# Target density of GaN (zinc blende) and the corresponding share of Ga replaced by Al

At what share of Ga replaced by Al does GaN (zinc blende) have a density of 4.147 g/cm³, within 0.100 g/cm³? This is determined by calculation, using LDA in ABINIT 10.8.3. Calculations can only be run at the following settings: 0, 25, 50, 75 and 100 %.

We began at 100 %, which gives 3.346 g/cm³. Because the first setting was at the edge of the range and its value was too low, the remaining settings all lie in one direction. 75 % follows and returns 4.133 g/cm³. The value falls within tolerance, which concludes the search after two runs.